**Search among crystals that contain aluminium for a given minimum direct gap**

One candidate at a time, the minimum direct gap of 9 crystals that contain aluminium is calculated with LDA in FLEUR MaX-R8.1 until one lies within 0.08 eV of 1.30 eV. All calculations start from structures previously relaxed with rev-vdW-DF2.

Already known for all candidates, the mean atomic mass is listed below.

| candidate | structure | mean atomic mass (u) |
|---|---|---|
| AlSiSe | R-3m | 44.7 |
| AlGaO3 | R3m | 28.9 |
| AlSiTe | R-3m | 60.9 |
| AlB2N3 | P6_3/mcm | 15.1 |
| AlN | P6_3/mmc | 20.5 |
| NbAlTe4 | I222 | 105.0 |
| AlGe2SbSe5 | P3m1 | 76.5 |
| AlGe2SbS5 | P3m1 | 50.5 |
| Al2SeS | P-6m2 | 41.2 |

In earlier results for crystals that contain aluminium, the minimum direct gap is mostly smaller where the mean atomic mass is higher. This is used to choose the next candidate.

The search opens with Al2SeS, which gives 2.06 eV. Too high. Next comes AlSiTe, whose mean atomic mass is higher, at 60.9 u, and its result is 1.08 eV. From a linear estimate through the last two results, the target lies near a mean atomic mass of 56.5 u. The closest remaining candidate is AlGe2SbS5, at 50.5 u, which gives 0.70 eV. This does not follow the rule of thumb: AlGe2SbS5 lies further from the target than before, so more than the mean atomic mass is involved. The search continues. Since the result is below the target, the next candidate has a lower mean atomic mass. The choice is AlSiSe (44.7 u), which gives 1.29 eV. Its value matches the target of 1.30 eV within the tolerance, so the search ends here.